We look for the strain along [001] under uniaxial stress at which Ga2CdTe4 (I-4) has a transverse strain of -0.394 %. A result within 0.050 % of this counts as a match. All runs use PBE in GPAW. It helps to know from the start that runs are possible only at -1.5, -0.75, +0.75 and +1.5 % and at no setting in between.

The first run, at +1.5 %, gives -0.563 %.

Let us use what we know from physics. The current value is too low, and a crystal that is stretched in one direction usually shrinks across it. That points us toward -0.75 %, and the calculation gives 0.286 %.

A linear estimate from the last two runs puts the target at about +1.05 %. The nearest setting we can use is +0.75 %, which gives -0.288 %.

The search stops here with no match. A straight line between the results for +0.75 % and +1.5 % reaches -0.394 % at about +1.04 %, but those two neighbouring settings are the nearest we can use, and neither result is within the tolerance. The closer one is +0.75 %, at -0.288 %.